The question is which of 11 crystals that contain ruthenium reaches a density of states near the Fermi level of 0.61 states/eV per atom, within 0.04 states/eV per atom. Candidates are calculated one after another using PBEsol in VASP.

From earlier calculations, mean nearest-neighbour distance for each candidate is as follows.

```
candidate  structure  mean nearest-neighbour distance (Å)
Co3Rh3Ru2       P3m1                                 2.55
CoRuSi2         P2_1                                 2.32
FeRu       CsCl type                                 2.52
NiRuMo          C2/m                                 2.56
IrRu          P4/mmm                                 2.68
NbAl2Ru3        Cmmm                                 2.61
NiRuGe2       Pmc2_1                                 2.38
AlAgPtRu       F-43m                                 2.67
TiRu          P4/nmm                                 2.52
Ca2ScRuO6       C2/m                                 2.03
RuSi2         I4/mmm                                 2.49
```

The choice follows earlier results for crystals that contain ruthenium: those with a larger mean nearest-neighbour distance mostly have a higher density of states near the Fermi level as well.

The search begins with FeRu, whose density of states near the Fermi level is 1.27 states/eV per atom.

Since the value is too high, CoRuSi2 is tried next for its smaller mean nearest-neighbour distance of 2.32 Å. It gives 0.59 states/eV per atom.

Close enough to 0.61 states/eV per atom, so this crystal is the one looked for.